### Finding the biaxial strain in the (0001) plane that gives BN (P-6m2) a chosen band gap

We vary the biaxial strain in the (0001) plane for BN (P-6m2). The goal is a band gap of 3.74 eV, within 0.01 eV. The calculations use GFN1-xTB in tblite 0.8.0. Settings in between cannot be run. The allowed settings are 0, +1, +2 and +3 %.

The first setting tried is 0 %. It yields 3.97 eV. The first run used the setting at one end of the range, and its result was too high. Only settings on one side of it are left. The next run uses +1 %. It gives 3.89 eV. The last two runs give a linear estimate of about +2.9 %. The nearest available setting is +3 %. There we get 3.74 eV. This result matches 3.74 eV within the tolerance. So the search is complete.